The question here is which thickness of a film with (11-20) faces gives HfVN2 (P-6m2) a density of states near the Fermi level of 0.798 states/eV per atom, within 0.020 states/eV per atom. We calculate the density of states near the Fermi level with r2SCAN, using the unnamed plane-wave code. Only the settings 4.4, 5.9, 7.3 and 8.8 Å are open to us for calculations.

We begin with a run at 5.9 Å, which gives 0.609 states/eV per atom. This is too low, and one run does not show which way to move, so we make a second run at 8.8 Å. It gives 0.473 states/eV per atom. The last change takes us the wrong way. We therefore switch to 4.4 Å, on the other side, and obtain 0.797 states/eV per atom. This meets the target of 0.798 states/eV per atom within the tolerance, and the search finishes after three runs.